The question is at what share of Hf replaced by Zr the density of Hf3TiO8 (I-42m) reaches 5.83 g/cm³, to within 0.20 g/cm³. It is answered by calculations with LDA in VASP. Only 0, 33.3, 66.7 and 100 % are on offer as run settings.

First run at 0 %: 9.47 g/cm³. Value too high on the first run, at the limit of the range. With only one side left to try, 33.3 % is the obvious next step. It returns 8.24 g/cm³. A straight line through the last two runs reaches the target at about 99 %. The nearest setting available is 100 %, which gives 5.83 g/cm³. This meets the target of 5.83 g/cm³ to within the tolerance, and the search ends.